**Target lattice parameter c of Al6Cu2Ru (I4/mmm): determination of the pressure**

Target: a lattice parameter c of 17.490 Å for Al6Cu2Ru (I4/mmm), within 0.010 Å, set by pressure. Runs use MACE-MPA-0 in MACE. Runs can be performed at 0, 1.5, 3 and 4.5 GPa and at no other setting.

At 3 GPa, the first result is 17.515 Å.

Because pressure usually shortens the lattice parameters, a value that is too high calls for a move to 4.5 GPa. That setting gives 17.453 Å.

No setting meets the tolerance. The target 17.490 Å lies between the results for 3 GPa and 4.5 GPa, but neither is close enough. The nearest is 3 GPa, with 17.515 Å. Linear interpolation reaches the target at about 3.6 GPa.